For CdO (rock salt), which share of Cd replaced by Zn gives a Debye temperature of 403 K within 7 K? Calculations with PBEsol in VASP answer this. The run grid is fixed at 0, 25, 50, 75 and 100 %. Points between these settings cannot be run.

Run 1 at 0 % gives 348 K.
Too low on the first run, which used an end setting. The remaining settings all lie on one side. Next: 50 %. Result: 398 K.
The run at 50 % gives 398 K. This is within tolerance. Done in two runs.